Using tblite with GFN1-xTB, we change the share of P replaced by Bi for Al2GaInP4 (P-4m2) until its distance to the site's neighbours lies within 0.01 Å of 2.43 Å. Only 0, 6.25, 12.5 and 25 % are available as settings for the runs.

The run at 6.25 % comes first and returns 2.63 Å. The value exceeds the target. To find the direction, a second run is made at 12.5 %. It gives 2.64 Å. The last step went the wrong way, so the next run is on the other side, at 0 %: 2.42 Å. The result is close enough to 2.43 Å, and the search ends here.

The table lists all runs described above in the order in which they were made.

```
share replaced (%),mean distance to neighbours (Å)
6.25,2.63
12.5,2.64
0,2.42
```